The question addressed is at which biaxial strain in the (001) plane the density of YSc3In2N6 (Amm2) reaches 6.081 g/cm³, within 0.010 g/cm³. This is answered by PBEsol calculations in VASP 6.6.1. Only the settings -3.6, -2.4, -1.2 and 0 % are available for the runs.

A first run was made at -1.2 %, giving 6.163 g/cm³. The result so far is too high. Given that stretching a crystal usually lowers its density, the appropriate next setting is 0 %, and the value obtained with it is 6.075 g/cm³. The tolerance is met, so the search is ended here. By interpolation between the runs, a value of exactly 6.081 g/cm³ is expected at about -0.08 %.